Which isotropic strain gives PtS (P4_2/mmc) the wanted shortest interatomic distance?

The question here is at which isotropic strain the shortest interatomic distance of PtS (P4_2/mmc) reaches 2.250 Å, within 0.003 Å. Calculations with PBEsol in the unnamed code answer it. Keep in mind that we can only run the calculations at -3, -2.4, -1.8, -1.2, -0.6 and 0 %, so the answer has to be one of those settings.

The first run, at 0 %, gives 2.306 Å. The current result is too high, and stretching the lattice lengthens the bonds. Putting those two together, the next setting to try was -1.8 %. It gave 2.265 Å. A straight line through the last two runs reaches the target at about -2.46 %. The nearest setting available is -2.4 %, which gives 2.251 Å. That is within the tolerance, so the search stops here.